The aim here is to find which of 17 crystals that contain aluminium has a density of 3.574 g/cm³ within 0.200 g/cm³, calculating the density with PBE in VASP for one candidate at a time.

Known values of the mean atomic mass for all candidates are collected in the following table.

<table>
<tr><th>candidate</th><th>structure</th><th>mean atomic mass (u)</th></tr>
<tr><td>Cr2AlC</td><td>P4/mmm</td><td>36</td></tr>
<tr><td>AlB3As4</td><td>P3m1</td><td>45</td></tr>
<tr><td>Zn4Al3Si9</td><td>P1</td><td>37</td></tr>
<tr><td>Al3Ru</td><td>Pm-3n</td><td>46</td></tr>
<tr><td>Al2InN3</td><td>P3m1</td><td>35</td></tr>
<tr><td>AlSe</td><td>P6/mmm</td><td>53</td></tr>
<tr><td>TaAl2</td><td>fluorite</td><td>78</td></tr>
<tr><td>GaAlN2</td><td>Cc</td><td>31</td></tr>
<tr><td>Al5P</td><td>F-43m</td><td>28</td></tr>
<tr><td>YAl3F7</td><td>P-6m2</td><td>28</td></tr>
<tr><td>Al4Pt</td><td>F-43m</td><td>61</td></tr>
<tr><td>ZrAl3B3N</td><td>C2/m</td><td>27</td></tr>
<tr><td>Al3SiSe4</td><td>I4/mmm</td><td>53</td></tr>
<tr><td>Al2Cu</td><td>CdI2 type</td><td>39</td></tr>
<tr><td>AlH3</td><td>R-3c</td><td>8</td></tr>
<tr><td>Zr3AlN3</td><td>P1</td><td>49</td></tr>
<tr><td>NaAl2Rh3</td><td>P6/mmm</td><td>64</td></tr>
</table>

The choice of candidates was guided by a trend seen earlier for crystals that contain aluminium: where the mean atomic mass is higher, the density is mostly higher as well. The first calculation, for Al4Pt, gives a density of 5.330 g/cm³. Being too high, the result leads to Al2Cu, a candidate with a lower mean atomic mass of 39 u. Its calculation gives 4.260 g/cm³. Drawing a straight line through the last two points gives a mean atomic mass of roughly 25 u for the target, and the nearest remaining candidate, ZrAl3B3N (27 u), yields 3.472 g/cm³. This is the crystal the search was looking for, so no further candidates were examined.